The question for Ni3PtSi4 (Pm) is at which biaxial strain in the (100) plane its volume per atom reaches 12.844 Å³, within 0.010 Å³. We are answering it with PBE calculations in CP2K. Runs are only possible at -1.5, -1, -0.5 and 0 %.

At 0 %, the starting point, the result is 13.070 Å³. Our current value is too high, and stretching a crystal usually gives it more volume. That tells us which side to search, so the next setting was -1 %, giving 12.919 Å³. Drawing a straight line through the last two results puts the target near -1.50 %. We ran the closest available setting, -1.5 %, and got 12.850 Å³. That is within the tolerance, so the search ends here after three runs.